# The volume per atom of TeO2 (P4_12_12) as a function of strain along [001] under uniaxial stress

This brief looks for the strain along [001] under uniaxial stress at which TeO2 (P4_12_12) has a volume per atom of 15.60 Å³, to within 0.02 Å³. The calculations use SevenNet-0 and are run with SevenNet. For reference, the available settings are -2, -1, 0, +1 and +2 %, and no others.

A first run is made at 0 %. The result is 15.82 Å³. The value so far is too high. Since stretching a crystal usually gives it more volume, the next run moves to -1 %, which gives 15.70 Å³. A linear estimate based on the two most recent runs points to about -1.8 %. Running at the nearest setting, -2 %, gives 15.59 Å³. The search is complete: -2 % gives 15.59 Å³, within the tolerance.